Using VASP with r2SCAN, candidates among 13 crystals of space group P-3m1 are calculated one by one until one has a volume per atom of 38.40 Å³, within 1.00 Å³.

Known mean atomic masses of the candidates:

```
candidate       mean atomic mass (u)
Hf2Pd2Se2Br2O3                    85
NaFe2P2                           39
Al3Pt2                            94
Mo3C2                             62
CdI2                             122
B2As3                             49
Be2C3                             11
Rb3H                              64
Cs3Cl2                            94
SiGe2                             58
Te2S3                             70
Ti2C3                             26
Si2Ge                             43
```

Choice of candidate uses a trend from earlier results: among crystals of space group P-3m1, those with a higher mean atomic mass mostly have a larger volume per atom.

1. Beginning with Al3Pt2 gives 15.91 Å³.
2. To bring the value up, CdI2 is chosen (mean atomic mass 122 u, higher). Result: 38.64 Å³.

Match found. The search ends with this crystal.